Selection by mean nearest-neighbour distance among crystals of space group Imma

The task is to find which of 14 crystals of space group Imma has a mean nearest-neighbour distance of 2.04 Å, within 0.04 Å. The mean nearest-neighbour distance is calculated for one candidate at a time with PBE in VASP 6.6.1.

The following table gives the known mean atomic mass of each candidate.

```
candidate  mean atomic mass (u)
GdFePt                   136.06
MgZnSnO4                  38.91
HfWC2                     96.59
Pb2TeSe                  155.24
TiVMn                     51.25
GeSeS                     61.22
HfSnSe4                  102.18
PtSnSe4                  104.95
TiBrCl                    54.41
Pb2TeS                   143.51
Si4Ge                     36.99
Y2ZrHfO7                  50.87
LuAlSn                   106.89
PbTiO3                    60.61
```

Previous results for crystals of space group Imma point to a common tendency, namely that a higher mean atomic mass mostly accompanies a larger mean nearest-neighbour distance. This informs the choice. First, LuAlSn was calculated, giving 2.93 Å. The result exceeds the target. The next candidate is therefore MgZnSnO4, whose mean atomic mass is lower at 38.91 u. Its result was 2.03 Å. The result matches the target of 2.04 Å, so this is the crystal that was looked for. The search took two runs.